Tuning the minimum direct gap of In2Se3 (P6_1) by pressure

Target: a minimum direct gap of 1.70 eV for In2Se3 (P6_1), within 0.01 eV. Setting varied: pressure. Method: HSE06@PBE in GPAW. Before these calculations, all structures had been relaxed with LDA. Values are available at 0, 0.5, 1, 1.5 and 2 GPa. Other settings have no entries.

The first run, at 0 GPa, gives 1.82 eV. At the end setting of the first run, the value was too high. So the search can only move one way. 1 GPa comes next, with a result of 1.76 eV.

A straight line through the last two runs reaches the target at about 2.00 GPa. The nearest available setting is 2 GPa. It gives 1.69 eV. The result is within the tolerance, so no further run is needed.